A search among crystals that contain niobium for a prescribed volume per atom

We search 14 crystals that contain niobium for one with a volume per atom of 13.62 Å³ within 0.30 Å³, calculating volume per atom with MACE-MPA-0 in MACE for one candidate at a time. For guidance, the already known mean atomic mass of the candidates is tabulated below.

\begin{tabular}{lrr}
\hline
candidate & structure & mean atomic mass (u) \\
\hline
SrCaZr2Nb4O16 & C2 & 39.1 \\
NbWCN & R3m & 75.7 \\
Ba2LuNbO6 & Fm-3m & 63.9 \\
Lu6TaNbO14 & C2/m & 70.3 \\
Ta3Nb3C2S4 & P-3m1 & 81.2 \\
TaNb2N3 & P-6m2 & 68.1 \\
YNbCoAu & Amm2 & 109.4 \\
NbB2 & I4\_1/amd & 38.2 \\
Hf2NbIrO8 & Cmm2 & 64.2 \\
ErNbO4 & Cmmm & 54.0 \\
HfTiNb2O8 & Cmm2 & 45.0 \\
NbPt2 & Immm & 161.0 \\
NbVMo2 & P4/mmm & 83.9 \\
TaNb2Sb & Ama2 & 122.1 \\
\hline
\end{tabular}

Earlier results for crystals that contain niobium show that a higher mean atomic mass mostly accompanies a larger volume per atom. This trend guides the choice of candidates.

The search starts with NbVMo2: 15.84 Å³. This is above the target, so the next candidate has a lower mean atomic mass: ErNbO4, with a mean atomic mass of 54.0 u. It gives 13.47 Å³. This is the crystal that was sought, and the search ends.